**Determination of the strain along [001] under uniaxial stress that yields a prescribed volume per atom in Mg2SiO4 (spinel)**

At which strain along [001] under uniaxial stress does the volume per atom of Mg2SiO4 (spinel) come to 9.30 Å³, within 0.01 Å³? This is determined below with PET-OMAD-S+D3(BJ) in UPET 0.3.1. The settings considered here are restricted to -1, 0, +1 and +2 %.

The search is begun at 0 %, where 9.26 Å³ is found.

It is known that stretching a crystal usually gives it more volume. With the current value too low, the calculation was therefore repeated at +1 %, which yielded 9.31 Å³.

The result is therefore sufficiently close to the target of 9.30 Å³, and no further runs were needed.

An exact value of 9.30 Å³ would correspond, by interpolation between the runs, to roughly +0.80 %.